## Screening of crystals of space group C2/m for a chosen formation energy

The task was to identify, among 13 crystals of space group C2/m, a crystal with a formation energy of −1.691 eV/atom ± 0.070 eV/atom. I calculated candidates one by one using PET-MAD-S 1.6 in UPET.

From earlier calculations I already have the mean nearest-neighbour distance for every candidate, as shown in the following table.

| candidate | mean nearest-neighbour distance (Å) |
|---|---|
| Ti3CN2 | 2.114 |
| AlGaTe3 | 2.662 |
| Sc3AlN4 | 2.150 |
| Mg6Te4SeS | 2.775 |
| Sn2Pb3S5 | 2.919 |
| Ge3SnSe4 | 2.764 |
| Hf3Ti2N5 | 2.177 |
| NaAg4I5 | 3.073 |
| TaAl6W | 2.689 |
| ZrTi2SnS8 | 2.467 |
| Hf6Al2CN | 2.373 |
| SnPbTeS | 3.012 |
| ZrHf5C2N4 | 2.259 |

For crystals of space group C2/m, earlier results show that a larger mean nearest-neighbour distance mostly goes with a higher formation energy, and I choose the next candidate on that basis. I began with Sn2Pb3S5, whose formation energy I calculated as −0.590 eV/atom. Since the value exceeds the target, I took Hf6Al2CN, whose mean nearest-neighbour distance is smaller at 2.373 Å. The result was −0.857 eV/atom. To bring the value down, I picked Sc3AlN4, with a smaller mean nearest-neighbour distance (2.150 Å), and got −1.971 eV/atom. A straight line through the last two results puts the target at a mean nearest-neighbour distance of about 2.206 Å. Of the remaining candidates, Hf3Ti2N5 comes nearest (2.177 Å), and it gave −1.939 eV/atom. The result is below the target. Next came ZrHf5C2N4, with a larger mean nearest-neighbour distance of 2.259 Å, which gave −1.709 eV/atom. That matches the target of −1.691 eV/atom within the tolerance, so this is the crystal I was after.